Here, 10 crystals of space group P-3m1 are candidates for an elastic constant C44 of 147 GPa, with a tolerance of 5 GPa. Their elastic constants C44 are calculated singly with PET-OMat-S, run in UPET 0.3.1, until one fits. For each candidate, the formation energy is already known from previous calculations:

| candidate | formation energy (eV/atom) |
|---|---|
| TiWSe2 | −0.28 |
| TiCrSe2 | −0.68 |
| Zn2Al3 | 0.12 |
| Nb2BiAsS4 | −0.72 |
| ZrTaN2 | −1.18 |
| LaAl2N3 | −0.91 |
| TiMoSe2 | −0.51 |
| InPdSn2 | −0.26 |
| ZrHfMoN3 | −1.28 |
| FeHgSb2 | 0.15 |

For crystals of space group P-3m1, earlier work suggests a general tendency: where the formation energy is higher, the elastic constant C44 is mostly lower. The search makes use of this.

Calculated first, InPdSn2 has an elastic constant C44 of 16 GPa.

Since the value is too low, the next candidate should have a lower formation energy. ZrHfMoN3, with −1.28 eV/atom, gives 177 GPa.

The target should lie near a formation energy of −1.09 eV/atom, by a straight line through the last two results. ZrTaN2 has −1.18 eV/atom, the nearest value left. The calculation gives 147 GPa.

That matches the target of 147 GPa, so this crystal is the one being looked for.